At which share of Y replaced by Ti does the volume per atom of Y2O3 (R-3c) come to 11.6 Å³, within 0.2 Å³? This was answered with SevenNet-l3i5 calculations in SevenNet. Runs were possible only at 0, 25, 50, 75 and 100 %.

A first calculation at 50 % returned 12.2 Å³.

The value was above the target. With a single run the direction was unknown, so a second run followed at 0 %, giving 15.0 Å³.

The last step went the wrong way, so the next run was at 75 %, on the other side. It gave 11.6 Å³.

As this lay within the tolerance, the search stopped here, having used three runs.